The goal was to identify which of 11 crystals of space group Pmn2_1 has a minimum direct gap of 2.158 eV to within 0.080 eV. For this purpose, the minimum direct gap was calculated with PBE in GPAW 26.7.0, one candidate after another. Prior to these calculations, the crystal structures were relaxed with PBEsol. As a guide to the search, the table below lists the mean atomic mass of each candidate, which is already known.

| candidate | mean atomic mass (u) |
|---|---|
| GaAlP2 | 40 |
| Ga3InN4 | 48 |
| GaInAsP | 73 |
| InHO2 | 37 |
| HfTiO4 | 48 |
| HfWO5 | 63 |
| ZnCu2GeS4 | 49 |
| MgZn2S3 | 42 |
| InCd2AgS4 | 72 |
| Ga2AsP | 61 |
| FeSeS | 56 |

For crystals of space group Pmn2_1, a higher mean atomic mass has mostly been found alongside a smaller minimum direct gap in earlier results, which informed the order in which candidates were examined.

For the first candidate, HfWO5, we obtain a minimum direct gap of 0.870 eV. The value falls short of the target, and we therefore selected Ga3InN4, whose mean atomic mass of 48 u is lower. Its calculation gives 1.079 eV. As the value lies below the target, the search continued with InHO2, which has a lower mean atomic mass of 37 u and gives 2.141 eV. This crystal is therefore the one sought, and the search ended after three runs.